Finding a target formation energy among crystals that contain lanthanum

The goal is a crystal with a formation energy of −3.41 eV/atom. A deviation of up to 0.09 eV/atom is accepted. There are 15 crystals that contain lanthanum to choose from. We calculate them one by one with RPA@r2SCAN in VASP 6.6.1. These calculations start from structures relaxed beforehand with r2SCAN.

We already know the mean atomic mass of every candidate. The values are listed here.

| candidate | mean atomic mass (u) |
|---|---|
| LaAl2BiO6 (P-3m1) | 49.78 |
| La2AlGaO6 (R-3) | 47.05 |
| LaAgO2 (R-3m) | 69.69 |
| La2HSeSF (P3m1) | 68.14 |
| LaAlO3 (R-3c) | 42.78 |
| LaN (P6_3/mmc) | 76.46 |
| La2AlInO6 (R-3) | 51.56 |
| LaAuO3 (cubic perovskite) | 76.78 |
| La2TaN3O (Immm) | 73.83 |
| La2MgSiO6 (R-3) | 42.62 |
| LaN2 (I4/mmm) | 55.64 |
| LaScAl2O6 (P-3m1) | 33.38 |
| LaAgO3 (cubic perovskite) | 58.96 |
| LaO2 (I4/mmm) | 56.97 |
| LaAlO3 (cubic perovskite) | 42.78 |

Earlier results for crystals that contain lanthanum show that those with a higher mean atomic mass mostly have a higher formation energy. This guides the choice of candidate.

First comes LaAl2BiO6. Its result is −2.72 eV/atom. The value exceeds the target. A lower mean atomic mass is called for. La2MgSiO6 has 42.62 u and gives −3.45 eV/atom. This is the crystal that was looked for. The search took two runs.